**The biaxial strain in the (001) plane that gives GeO2 (Pbcn) a chosen static permittivity**

At which biaxial strain in the (001) plane does the static permittivity of GeO2 (Pbcn) come to 13.44, within 0.09? Calculations with PBEsol in the unnamed code answer this. Runs are possible at -1.5, -0.75, 0, +0.75 and +1.5 % only.

At +0.75 %, the first calculation gives 14.65.

The result lies above the target. A second run at +1.5 % shows the direction and gives 15.27.

By a linear estimate from the last two runs, the target lies at about -0.71 %. At the nearest setting, -0.75 %, the result is 13.74.

A linear estimate from the last two runs puts the target near -1.19 %. The run at -1.5 %, the closest setting available, gives 13.41.

This lies within the tolerance, so the search stops here.